For 11 crystals that contain silicon, the Debye temperature is not yet known. The crystal that reaches 495.6 K, within 8.0 K, is located by calculating the candidates successively with SevenNet-0 in SevenNet 0.13.0. Listed below is the mean nearest-neighbour distance of each candidate, as found in earlier calculations.

```
candidate        structure  mean nearest-neighbour distance (Å)
HfCdSi2O7               C2                                1.731
NbSi2BiO8            I-4m2                                1.751
Cu4SiGeO8            I-4m2                                1.785
SiGe2SnO8             Cmmm                                1.878
CoPdSi                  Pm                                2.330
HfSiGeSnO8           I-4m2                                1.775
CoRuSi2               P2_1                                2.362
VNiSi         half-Heusler                                2.366
NiPtSi        half-Heusler                                2.403
ZnSiN2               P-6m2                                1.968
Co3Ni5Si3Ge5            Pm                                2.333
```

For crystals that contain silicon, previous results indicate that the Debye temperature is mostly lower where the mean nearest-neighbour distance is larger. The choice of the next candidate is based on this trend. The first calculation concerns CoPdSi, and the result is 325.1 K. This is too low, so a crystal with a smaller mean nearest-neighbour distance is taken next: ZnSiN2, whose mean nearest-neighbour distance is 1.968 Å. It gives 492.7 K. Since this result is within the tolerance, the crystal in question is the one looked for.